## Screening crystals that contain gallium for a target maximum zone-centre phonon frequency without LO shift

The question was which of 11 crystals that contain gallium had a maximum zone-centre phonon frequency without LO shift of 753.51 cm⁻¹, within 20.00 cm⁻¹. The maximum zone-centre phonon frequency without LO shift was calculated for one candidate at a time with PBE in the unnamed plane-wave code. The volume per atom of each candidate was already known from earlier calculations and is listed below.

| candidate | structure | volume per atom (Å³) |
|---|---|---|
| Ga3InP4 | Amm2 | 22.2 |
| YGaO3 | R-3c | 11.3 |
| Ga2HgS4 | P-42m | 23.6 |
| Al2GaSb2As | Imm2 | 27.8 |
| La2GaFeO6 | R-3 | 12.3 |
| LuGa3 | Cu3Au type | 18.7 |
| AlGaTeO6 | P-42_1m | 10.4 |
| GaInTe2 | I222 | 31.2 |
| Al3GaIn2Sb6 | P3m1 | 32.2 |
| GaInO3 | P6_3/mmc | 12.0 |
| Mn3Ga2InNi6 | P-3m1 | 12.8 |

In selecting candidates, I relied on the trend found earlier for crystals that contain gallium: those with a larger volume per atom mostly showed a lower maximum zone-centre phonon frequency without LO shift.

1. The first candidate was Ga2HgS4, whose maximum zone-centre phonon frequency without LO shift came out as 325.15 cm⁻¹.
2. The result was too low. A candidate with a smaller volume per atom was therefore chosen, AlGaTeO6 at 10.4 Å³, and it gave 755.75 cm⁻¹.

With this result the crystal being looked for had been found, after two runs.